The biaxial strain in its plane needed for a given electron affinity of GaInSe2 (single layer)

This section finds the biaxial strain in its plane at which the electron affinity of GaInSe2 (single layer) comes to 4.119 eV, within 0.020 eV, using calculations with PBE+D3(BJ) in GPAW 26.7.0. Structural relaxation was done beforehand with PBEsol, a different method from that of the calculations themselves. Calculations are available only at 0, +1, +2 and +3 %.

The search begins at 0 %, which gives 3.806 eV. The search began at the end of the range of settings, where the result came out too low. This leaves settings on one side only. With +1 % the calculation gives 3.966 eV. A straight line through the last two runs reaches the target at about +2.0 %. The nearest available setting is +2 %, which gives 4.129 eV. This meets the target of 4.119 eV within the tolerance, which ends the search.